The target is a minimum optical phonon frequency of 106.7 cm⁻¹ for Sn2CO2 (single layer), with a tolerance of 0.4 cm⁻¹. The setting varied is the biaxial strain in its plane. Each run uses WC in SIESTA. Calculations are available only at 0, +1.5, +3 and +6 %.

The starting point is +3 %. There the value is 112.5 cm⁻¹. This is above the target. A second point is needed to see the trend. At +6 % the value is 114.8 cm⁻¹. This step went in the wrong direction. A run on the other side, at +1.5 %, gives 108.4 cm⁻¹. By a straight line through the last two results, the target lies at about +0.3 %. Of the available settings, 0 % is nearest. It yields 106.5 cm⁻¹. This value is close enough to the target. The search is complete.